Finding a crystal with a chosen band gap among crystals that contain oxygen

We have 15 crystals that contain oxygen and want one with a band gap of 4.19 eV, give or take 0.20 eV. The band gap is calculated with PBE+D3, using GPAW, for one crystal at a time. The structures used here had already been relaxed with another method, r2SCAN. The table below lists the mean atomic mass of each candidate, which is already known.

```
candidate  structure  mean atomic mass (u)
CaGeO3          R-3c                 32.14
SiGeO4          Pmma                 27.45
AlCuO2          P3m1                 30.63
MgSnO2        P4_2mc                 43.75
MgZn2O3         Imm2                 33.84
SiO2          P3_221                 20.03
AlCuO2      P6_3/mmc                 30.63
SiO2          P6_422                 20.03
NaCuO2        Cmc2_1                 29.63
AlPO4         P3_121                 20.33
SiGeO4        C222_1                 27.45
LaAl2BiO6        R32                 49.78
MgSiO3           R-3                 20.08
NaCuO2        P4/mmm                 29.63
BaSrPb2O6     P4/mmm                 73.53
```

The search is guided by a trend seen in earlier results for crystals that contain oxygen, where a higher mean atomic mass mostly goes with a smaller band gap. The first candidate is SiO2 (P6_422), and its band gap comes out as 5.96 eV. That is too high, so we turn to a crystal with a higher mean atomic mass: AlCuO2 (P3m1), with 30.63 u. It gives 0.00 eV. A linear estimate from the last two results points to a mean atomic mass near 23.18 u. The closest remaining candidate is AlPO4 (20.33 u), which gives 5.93 eV. Since we are above the target, we move to a higher mean atomic mass. The candidate is NaCuO2 (Cmc2_1) (29.63 u), and it gives 1.04 eV. The result is below the target, so the next candidate should have a lower mean atomic mass. We take SiGeO4 (Pmma), whose mean atomic mass is 27.45 u, and get 4.09 eV. So this crystal fits the target within the tolerance, and we stop here.